This search looks for the biaxial strain in the (001) plane at which the strain normal to the plane of TiWO4 (I-4m2) comes to 0.90 %, within 0.08 %. Each run uses PBE in the unnamed plane-wave code. Only the values -2, -1, +1 and +2 % can be sampled in the calculations.

We start at +1 %. The result is -0.35 %. The last value was too low. It is known that a crystal that is stretched in a plane usually gets thinner across it. This points to -1 % as the next setting. The run gave 0.48 %. The last two runs, joined by a straight line, point to about -2.0 %. At -2 %, the nearest available setting, the result is 0.91 %. This value is close enough to the target. The search is complete after three runs.

All runs described above are listed below in the order they were made.

| strain (%) | normal strain (%) |
|---|---|
| 1 | -0.35 |
| -1 | 0.48 |
| -2 | 0.91 |